We want the biaxial strain in the (010) plane at which the strain normal to the plane of Ni3Pd2PtSi3 (Amm2) comes to 1.052 %, give or take 0.200 %, and we are finding it with PET-OMAD-S in UPET 0.3.1. For now, the set of settings we can run is limited to -1.6, -0.8, +0.8 and +1.6 %.

We started at +0.8 % and got -0.990 %. Our current value is too low, and a crystal that is stretched in a plane usually gets thinner across it. That tells us which side to search, so the next setting was -0.8 %, giving 0.988 %. That is within the tolerance, so the search ends here after two runs.